Matching a wanted volume per atom for MnCoNiPd (Pmmm) by adjusting the biaxial strain in the (100) plane

The task is to find the biaxial strain in the (100) plane that puts the volume per atom of MnCoNiPd (Pmmm) at 12.63 Å³, with a tolerance of 0.01 Å³. We calculate with PBE, using Quantum ESPRESSO 7.5. The available settings are -3, -2, -1 and 0 %. There are no runs at any other setting.

The first calculation, at 0 %, yields 12.72 Å³.

Current value: too high. The physics says that stretching a crystal usually gives it more volume, so the next setting is -1 %, and it yields 12.63 Å³.

Inside the tolerance. The search finishes after two runs.